Among 13 crystals of three elements, I wanted one with a Young's modulus of 53.68 GPa, to within 7.00 GPa. The Young's modulus was calculated with MACE-MPA-0 in MACE 0.3.16 for one candidate at a time. The mean nearest-neighbour distance of each candidate is already known from earlier calculations, and I list it in the table below.

| candidate | structure | mean nearest-neighbour distance (Å) |
|---|---|---|
| NiRuGe2 | Pmc2_1 | 2.4337 |
| Ca2SnO4 | Pbam | 2.1826 |
| Ti3VO8 | C2/m | 1.9601 |
| In4As3N | P-43m | 2.4043 |
| Zn4Bi3Sb | P-6m2 | 2.7885 |
| Zn2TeSe | Pmn2_1 | 2.5402 |
| Ga3InO6 | R3 | 1.9729 |
| Ca3CO | Pm-3m | 2.4832 |
| Au2SnBi | P-6m2 | 2.8785 |
| CaMg4Ta | P-6m2 | 2.8987 |
| Al2CoCu3 | P4mm | 2.4897 |
| Pd6Si2Ge | P-6 | 2.5024 |
| Ga3In2As5 | C2 | 2.5333 |

Earlier results for crystals of three elements show that those with a larger mean nearest-neighbour distance mostly have a lower Young's modulus. I used this to guide the choice.

I started with NiRuGe2, which gives 180.78 GPa. Too high. I moved to CaMg4Ta, whose mean nearest-neighbour distance is larger at 2.8987 Å, and got 30.60 GPa. A straight line through the last two results puts the target at a mean nearest-neighbour distance of about 2.8272 Å. The nearest candidate left is Zn4Bi3Sb (2.7885 Å), and it gives 25.07 GPa. Zn4Bi3Sb did not follow the rule of thumb and moved away from the target, so mean nearest-neighbour distance alone does not decide it. The search goes on. To bring the value up I chose Zn2TeSe, with a smaller mean nearest-neighbour distance (2.5402 Å). It gives 56.78 GPa. That is close enough to 53.68 GPa, so the search ends with this crystal.